Biaxial strain in the (001) plane and the mean nearest-neighbour distance of GaP (zinc blende)

This section asks one question. What biaxial strain in the (001) plane gives GaP (zinc blende) a mean nearest-neighbour distance of 2.3585 Å, within 0.0006 Å? Runs with PBEsol in Quantum ESPRESSO settle it. The available settings are 0, +0.5, +1 and +1.5 %. No others can be used.

The search begins at 0 %, with a result of 2.3547 Å. A value that is too low calls for a change of setting. Since stretching a crystal usually moves its atoms apart, the change went toward +0.5 %. This gave 2.3584 Å. This matches the target within the tolerance, so the search ends after two runs.